**Search over pressure for a target lattice parameter b of Cs4Ge3S3 (Fmm2)**

For Cs4Ge3S3 (Fmm2), the pressure is varied until the lattice parameter b comes to 10.227 Å within 0.009 Å. Method: CHGNet 0.3.0, program: the chgnet package. Calculations can be carried out at 0, 0.5, 1 and 1.5 GPa and at no other settings.

At 0 GPa, 10.370 Å is obtained.

Result so far: too high. It is known that pressure usually shortens the lattice parameters. Accordingly, 1 GPa was run next and gave 10.223 Å.

The value is within the tolerance, and the search was stopped here, after two runs.